This search looked for the pressure at which NbN (WC type) had a lattice parameter c of 2.8296 Å, within 0.0010 Å. All runs used LDA in Quantum ESPRESSO. Runs were limited to 0, 2.5, 5 and 10 GPa, and the answer was sought among these settings only.

A first run was made at 0 GPa. It gave 2.8399 Å. So far the value had been too high. It is established that pressure usually shortens the lattice parameters, so 5 GPa was chosen for the next run, and it gave 2.8289 Å. This was close enough to the target, and we stopped the search at that point.